The biaxial strain in the (110) plane that brings the minimum direct gap of CrWO4 (P-42_1m) to 0.31 eV ± 0.01 eV is sought, using r2SCAN in VASP. All structures had been relaxed with PBEsol before these calculations. Only the following settings are available for runs: -1.5, 0, +1.5 and +3 %.

The search begins at 0 %, with a result of 0.48 eV. This is too high, and one run does not show which direction lowers it. A second run at +1.5 % gives 0.39 eV. The last two runs, joined by a straight line, meet the target at roughly +2.8 %. The next run is at +3 %: 0.31 eV. With this result inside the tolerance, the search ends. It took three runs.